**Which pressure gives Sr2ZrSnO6 (P4/mmm) the band gap we want**

For Sr2ZrSnO6 (P4/mmm), I look for the pressure at which the band gap comes to 3.3 eV, within 0.1 eV, using LAK in VASP 6.6.1. These values use structures that I first relax with PBE. I can run the calculations at 0, 3, 6 and 9 GPa and at no other settings.

Starting at 6 GPa, I get a value of 3.8 eV. That is too high, and one run does not tell me which way to go, so I make a second run at 3 GPa. It gives 3.6 eV. A straight line through the last two results points to about -1.5 GPa. I run 0 GPa, the closest setting available, and it gives 3.3 eV. That result is close enough to 3.3 eV, and the search ends after three runs.